Target for Al3Ga3AsP5 (P1): a band gap of 1.31 eV, within 0.02 eV. I change the shear strain between [100] and [001] and calculate each setting with PBE in Quantum ESPRESSO 7.5. For this, I am restricted to runs at 0, +1.5, +3 and +4.5 %.

At 0 % the result is 1.52 eV. My starting point was already at the end of the range, and the result there was too high. That leaves only one direction to go, so the next run was +1.5 %, which gave 1.43 eV. The linear estimate from the last two runs is about +3.5 %. I used +3 %, the closest setting, and got 1.32 eV. This is within tolerance, so the search ends after three runs.